This brief looks among 12 crystals of space group P4/mmm for one with a Debye temperature of 213.7 K, with a tolerance of 20.0 K. Runs use rev-vdW-DF2 in CP2K 2026.2, one candidate at a time. Below, I list the known mean atomic mass of every candidate.

```
candidate     mean atomic mass (u)
Ge2TeS                        76.2
Ag3Au                        130.1
K3BaSe2Br                     70.4
K3BaSe2I                      77.1
Na2HF                         16.5
Ge2TeSe                       88.0
Sn2Pb2TeSe2S                 121.2
TiNbN2                        42.2
HfTaGe2                      126.2
TiMoN2                        43.0
LaSnPb2                      168.0
TiNbCN                        41.7
```

Within crystals of space group P4/mmm, earlier results link a higher mean atomic mass to a lower Debye temperature in most cases. I let this steer the search.

I start with TiNbN2, which gives 747.5 K. That is too high, so I turn to a crystal with a higher mean atomic mass: Ag3Au, at 130.1 u. It gives 205.3 K. This crystal meets the target, which ends the search after two runs.